We want to know at which thickness of a hydrogen-capped film with (110) faces the ionisation energy of SiC (zinc blende) reaches 5.71 eV, within 0.01 eV. We answer this with HSE06@PBE calculations in GPAW. The structures were not relaxed with the method used for these calculations. They come from an earlier relaxation with PBE. Runs are available at 4.6, 6.2, 7.7 and 9.3 Å and at no other settings.

The first run, at 6.2 Å, gives 5.77 eV. Since the result is above the target and one run gives no direction, we add a run at 7.7 Å, which yields 5.71 eV. The result is close enough to the target of 5.71 eV, and no further runs are needed.